Question: which pressure gives LaLuMgO4 (I4mm) a mean nearest-neighbour distance of 2.0292 Å, within 0.0020 Å? It is answered by runs with r2SCAN in VASP 6.6.1. Results can be obtained for 0, 3, 6, 9 and 12 GPa, and for no other settings.

Starting at 0 GPa, the result is 2.0543 Å.

So far the result is too high, and pressure usually brings the atoms closer together. This points to 6 GPa as the next setting. It gives 2.0382 Å.

Next comes 9 GPa, the available setting nearest to 9.4 GPa, where a straight line through the last two runs reaches the target. It gives 2.0305 Å.

Since this lies within the tolerance of the target value, no further runs are needed.